Searching among films that contain hydrogen for a given electron affinity

Among 12 films that contain hydrogen, which one has an electron affinity equal to 1.239 eV, to within 0.100 eV? We answer this by calculating the electron affinity of candidates in turn, using PBE in GPAW 26.7.0. Earlier calculations have provided the band gap for every candidate. These are collected in the following table.

```
candidate      crystal structure                              film  band gap (eV)
KNaH2(001)                     –           11 Å, Na at the surface          2.879
LiHF2(11-20)                R-3m                             9.1 Å          7.491
LiH(110)               rock salt                            14.2 Å          2.950
Sr3H4Cl2(111)                  –           10 Å, Cl at the surface          2.150
Cs2HF(11-20)                R-3m                             4.4 Å          2.404
Sr3H4Br2(111)                  –           10 Å, Br at the surface          2.088
KH(001)                        –            11 Å, K at the surface          3.052
GeSnH(110)                     –   9 Å, H-capped, H at the surface          0.571
Na3HF2(001)                 C2/m                            19.0 Å          3.838
Li2PdH4(101)              I4/mmm                             3.7 Å          2.513
BaSrH4(101)               P4/mmm                             7.1 Å          1.952
Ge5Sn5H4(110)                  –  11 Å, H-capped, H at the surface          0.331
```

For films that contain hydrogen, earlier results indicate that the electron affinity is mostly smaller where the band gap is larger. We let this steer the search. The first candidate is Sr3H4Br2(111), whose electron affinity comes out at 4.561 eV. Too high, so a larger band gap is wanted. We take Na3HF2(001) (3.838 eV), which yields 0.789 eV. From a linear estimate, a band gap of about 3.629 eV should hit the target. Of the remaining crystals, KH(001) is closest at 3.052 eV, and its result is 0.789 eV. Since the value is too low, we choose Li2PdH4(101), with a smaller band gap of 2.513 eV, and obtain 3.073 eV. A straight line through the last two results puts the target at a band gap of about 2.946 eV. Of the candidates left, LiH(110) (2.950 eV) comes nearest, and it gives 1.260 eV. This is the crystal that meets the target of 1.239 eV, and we stop after five runs.